We have 9 crystals that contain aluminium and want one with a minimum direct gap of 0.92 eV, give or take 0.05 eV. The minimum direct gap is obtained from LDA calculations in GPAW with local orbitals, for one candidate after another. The geometries used here come from an earlier relaxation with PBE.

The candidates and their known mean atomic masses are as follows.

| candidate | mean atomic mass (u) |
|---|---|
| Al3SbAsP (P3m1) | 51.43 |
| InAlN2 (P3m1) | 42.45 |
| Al5InP6 (Cm) | 36.30 |
| AlGa2As2P (Imm2) | 57.87 |
| GaAlP2 (P3m1) | 39.66 |
| Al5InAs6 (Cm) | 58.27 |
| AlGaO3 (Pnma) | 28.94 |
| AlGa2P3 (P3m1) | 43.23 |
| Al5InSb6 (Cm) | 81.69 |

Among crystals that contain aluminium, a higher mean atomic mass has mostly gone together with a smaller minimum direct gap in earlier results, and we use this to choose.

Our first choice is AlGa2P3. Its minimum direct gap is 1.63 eV. The result lies above the target. We therefore move to AlGa2As2P, with a higher mean atomic mass of 57.87 u, and obtain 0.89 eV. So this crystal is the answer, matching 0.92 eV closely enough.